This search determines the thickness of a film with (001) faces that brings the surface energy of WSiGe (Cmcm) to 2.21 J/m², within 0.01 J/m². Calculations use PBEsol and are performed in VASP 6.6.1. Runs are available only at the following settings: 4.6, 6.9, 9.2 and 11.5 Å.

The initial calculation at 9.2 Å yields 2.18 J/m². Since the value falls short of the target and a single point gives no slope, a run at 6.9 Å follows. Result: 2.16 J/m².

The value moved away from the target, so the setting is changed to the other side, 11.5 Å. Result: 2.21 J/m². At 11.5 Å, with 2.21 J/m², the condition is fulfilled, and the search ends after three runs.